Selecting from crystals of space group R3m by transverse speed of sound

The question was which of 13 crystals of space group R3m had a transverse speed of sound of 5.58 km/s, within 0.07 km/s. The transverse speed of sound was calculated for one candidate at a time with MACE-MPA-0 in MACE. Earlier calculations had provided the mean nearest-neighbour distance for every candidate. These values are given in the following table.

```
candidate,mean nearest-neighbour distance (Å)
Al3InSb3N,2.271
KNbO3,2.088
TiTaNb2Co8,2.505
In4BiSbP2,2.663
Hf2NbCr2N5,2.157
Sn4Se7S,2.708
Ga4InAs5,2.501
KTiPI,2.798
Mg3GaInO6,1.994
NbVSiC,2.229
CdPbTeSe,3.013
TiBiO3,2.047
B12SbP,1.812
```

Among crystals of space group R3m, earlier results had shown that a larger mean nearest-neighbour distance was mostly accompanied by a lower transverse speed of sound. I used this to choose the next candidate.

The first candidate was NbVSiC, whose transverse speed of sound came out as 3.35 km/s.

The result was too low. A candidate with a smaller mean nearest-neighbour distance was therefore chosen, Mg3GaInO6 at 1.994 Å, and it gave 3.40 km/s.

This was too low, so a crystal with a smaller mean nearest-neighbour distance was tried next: B12SbP, with a mean nearest-neighbour distance of 1.812 Å. It gave 5.61 km/s.

This crystal met the target within the tolerance, which concluded the search after three runs.